At which biaxial strain in the (0001) plane does the minimum direct gap of ZnSiN2 (P3m1) come to 0.59 eV, to within 0.01 eV? Calculations with vdW-DF-cx in SIESTA are used to answer this. Calculations are available only at the following settings: -0.75, 0, +0.75 and +1.5 %.

A first calculation at 0 % returns 0.74 eV. The result lies above the target. To establish the direction of the trend, a second run is performed at +0.75 %, with the result 0.67 eV.

From the last two runs, a linear estimate puts the target at about +1.61 %. Of the settings available, +1.5 % lies closest, and there the result is 0.59 eV. The result is within the tolerance, so no further run is needed. In total, three runs were made.